# Finding the thickness of a film with (11-20) faces that gives Zn4TeSe2S (P3m1) a chosen electron affinity

We want to find the thickness of a film with (11-20) faces at which Zn4TeSe2S (P3m1) has an electron affinity of 3.803 eV, with a tolerance of 0.030 eV. To do this, we run PBE calculations in GPAW at several settings. Runs were not possible at arbitrary settings. We could use 4.1, 6.1, 8.2 and 10.2 Å and no others.

At 6.1 Å, the starting point, the calculation yields 3.616 eV. That is lower than we want. One run alone does not show which way the setting should change, so a second run follows at 10.2 Å, giving 3.799 eV. This result meets the target within the tolerance, so we stopped the search at this point.